From a set of 11 crystals of three elements, a crystal with a maximum zone-centre phonon frequency without LO shift of 315.26 cm⁻¹, within 30.00 cm⁻¹, is to be found by successive r2SCAN calculations with the unnamed code. Below, the candidates are given with the volume per atom known from earlier calculations.

```
candidate,structure,volume per atom (Å³)
ZnPbP2,I-42d,23.9
V4SiC3,P6_3/mmc,10.1
MgZnS2,I-42d,21.1
TaMo3N4,P-6m2,10.2
InAuPd2,P3m1,17.4
Ti2SeS,P-6m2,16.0
Hg2TeSe,P3m1,32.5
Zr3MoN4,P-6m2,11.5
Sr6TiO8,Fm-3m,16.8
ScTaO4,Pnc2,11.6
Ag2SiO3,Pmmn,12.8
```

The choice of candidates is guided by earlier results for crystals of three elements, in which those with a larger volume per atom mostly show a lower maximum zone-centre phonon frequency without LO shift. ScTaO4 is calculated first and gives 856.35 cm⁻¹. The value exceeds the target, so a candidate with a larger volume per atom is chosen. For ZnPbP2 (23.9 Å³), 333.19 cm⁻¹ is obtained. This crystal is therefore the one sought, and the search was ended after two runs.